In this exercise, the biaxial strain in the (0001) plane is varied until the mean nearest-neighbour distance of WS2 (R3m) lies within 0.001 Å of 2.379 Å. The mean nearest-neighbour distance is calculated with PET-OMAD-S+D3(BJ) in UPET. You may choose from -4.5, -3, -1.5 and 0 %, and no other settings are possible.

At -4.5 %, the first run gives 2.362 Å. So far the result is too low, and it is known that stretching a crystal usually moves its atoms apart. The search therefore continues with -1.5 % and obtains 2.379 Å. That is close enough to 2.379 Å to lie within the tolerance, so the search stops after two runs.